Looking through crystals of space group P2 that contain oxygen for a target band gap

Which of 15 crystals of space group P2 that contain oxygen has a band gap of 4.292 eV, within 0.200 eV? We calculate the band gap with LDA in GPAW 26.7.0, one candidate at a time. For the structure relaxation, PBEsol was used, which is not the method behind the values shown here. For every candidate, the mean atomic mass is already known. It is given in the following table.

| candidate | mean atomic mass (u) |
|---|---|
| TiSiO4 | 23.32 |
| AuPTe2O8 | 50.93 |
| ZrHfSiO6 | 43.75 |
| TaNbAl2O8 | 37.98 |
| SnSiO4 | 35.13 |
| HfTi2SnO8 | 43.41 |
| ScTaNbAlO8 | 39.48 |
| Sc2TaNbO8 | 40.98 |
| HfSiSnO6 | 46.81 |
| ZnCdW2O8 | 56.12 |
| AuBiTe2O8 | 65.76 |
| ZrHfTi2O8 | 41.12 |
| ZrHfTiSiO8 | 39.47 |
| SiGeO4 | 27.45 |
| Ag6BiSbO8 | 69.12 |

For crystals of space group P2 that contain oxygen, a higher mean atomic mass has mostly gone together with a smaller band gap in earlier results, and this helps us decide which candidate to try. The first candidate is TaNbAl2O8, with a band gap of 3.310 eV. Too low. The next choice is SiGeO4, with a lower mean atomic mass of 27.45 u, and it yields 4.175 eV. The result for SiGeO4 is 4.175 eV, which meets the target. This ends the search.